The question is which of 14 films with (11-20) faces has an ionisation energy of 4.76 eV, within 0.05 eV. We calculate the ionisation energy one candidate at a time with PBEsol in VASP.

From earlier calculations, the candidates have the following values of band gap:

```
candidate        crystal structure             film  band gap (eV)
NbSi3C4(11-20)                 R3m            6.3 Å          0.235
Ge2Sn(11-20)                 P-3m1  4.2 Å, H-capped          1.578
CdSnSb2(11-20)                P3m1            4.6 Å          0.918
InCuSe2(11-20)                 R3m            8.2 Å          0.329
Cd5Te4Se(11-20)                R3m            4.5 Å          1.945
ZnHgSeS(11-20)                 R3m            4.0 Å          1.820
CdSnTeSe(11-20)                R3m            4.3 Å          1.413
MgZnO2(11-20)                 R-3m            6.0 Å          1.068
Cd2SeS(11-20)                 P3m1           10.5 Å          1.517
BeO(11-20)                wurtzite            4.0 Å          5.282
GaTlAsP(11-20)                P3m1            8.2 Å          0.957
HfSiC2(11-20)                 P3m1            8.4 Å          1.242
InAlN2(11-20)                  R3m            8.3 Å          0.830
SiC2(11-20)                  P-3m1            4.4 Å          0.158
```

Earlier results for films with (11-20) faces show that a larger band gap mostly goes with a higher ionisation energy. We use that to guide the choice. First up is CdSnSb2(11-20), with an ionisation energy of 5.03 eV. Too high. Next is InCuSe2(11-20), whose band gap is smaller at 0.329 eV, and it gives 4.85 eV. The result is above target, so a smaller band gap is called for. SiC2(11-20) has 0.158 eV and comes out at 4.79 eV. This crystal fits the requirement, which wraps up the search after three runs.